At which share of W replaced by Nb does the lattice parameter a of WSeS (single layer) reach 3.3215 Å, within 0.0070 Å? To answer this, calculations with PBEsol in GPAW 26.7.0 are run at several settings. In answering it, we can draw only on calculations at 0, 25, 50, 75 and 100 %, the settings at which runs are possible.

The first run, at 100 %, gives 3.3571 Å. An extreme setting was used for the first run, and the value it produced is too high. This leaves settings on one side only, and the natural next step is 75 %. That run gives 3.3204 Å. At 75 % we obtain 3.3204 Å, close enough to 3.3215 Å, so the search is complete after two runs.